## HfTi2TaSi4 (Pmmm): density against biaxial strain in the (001) plane

At which biaxial strain in the (001) plane does the density of HfTi2TaSi4 (Pmmm) come to 7.671 g/cm³? The answer is found by calculations with PBEsol in VASP. A deviation of up to 0.010 g/cm³ is accepted. The available settings are limited to -1, 0, +1 and +2 %.

The search starts at 0 %. The result is 7.752 g/cm³. The value so far is too high. Since stretching a crystal usually lowers its density, the next setting is taken from the side this points to. That setting is +2 %. It gives 7.600 g/cm³. The linear estimate through the two latest points is +1.1 %. Rounded to an available setting, this is +1 %. The calculation there gives 7.674 g/cm³. The result is close enough to the target. The search finishes after three runs.

Each run of the workflow has one row in the table below. The rows keep the order of the runs.

| strain (%) | density (g/cm³) |
|---|---|
| 0 | 7.752 |
| 2 | 7.600 |
| 1 | 7.674 |